For 12 crystals of two elements, PET-OMat-S calculations in UPET determine the mean nearest-neighbour distance one crystal at a time until one matches 2.89 Å within 0.02 Å.

Each candidate comes with a known mean atomic mass, listed below.

<table>
<tr><th>candidate</th><th>structure</th><th>mean atomic mass (u)</th></tr>
<tr><td>CuRh</td><td>R-3m</td><td>83</td></tr>
<tr><td>V5Si3</td><td>P6_3/mcm</td><td>42</td></tr>
<tr><td>In2Pd</td><td>Immm</td><td>112</td></tr>
<tr><td>MoP2</td><td>P6/mmm</td><td>53</td></tr>
<tr><td>Al2Ir</td><td>antifluorite</td><td>82</td></tr>
<tr><td>LuF3</td><td>P-3m1</td><td>58</td></tr>
<tr><td>AlNi</td><td>CsCl type</td><td>43</td></tr>
<tr><td>GdS</td><td>zinc blende</td><td>95</td></tr>
<tr><td>Mn3Al</td><td>I4/mmm</td><td>48</td></tr>
<tr><td>NdMg</td><td>P4/mmm</td><td>84</td></tr>
<tr><td>ZrTi2</td><td>P6/mmm</td><td>62</td></tr>
<tr><td>InAs</td><td>Pa-3</td><td>95</td></tr>
</table>

This trend holds for crystals of two elements in earlier results: as the mean atomic mass gets higher, the mean nearest-neighbour distance mostly gets larger. It guides which candidate comes next.

1. We start with ZrTi2, whose mean nearest-neighbour distance comes out as 2.82 Å.
2. The result falls short of the target. We pick Al2Ir, with a higher mean atomic mass of 82 u, and obtain 2.55 Å.
3. The rule of thumb fails for Al2Ir, whose result moves away from the target. Other factors besides the mean atomic mass matter. To raise the value, the next candidate is In2Pd, with a higher mean atomic mass of 112 u. It gives 2.90 Å.

The result falls within the tolerance of the target, so this crystal is the one sought, found after three runs.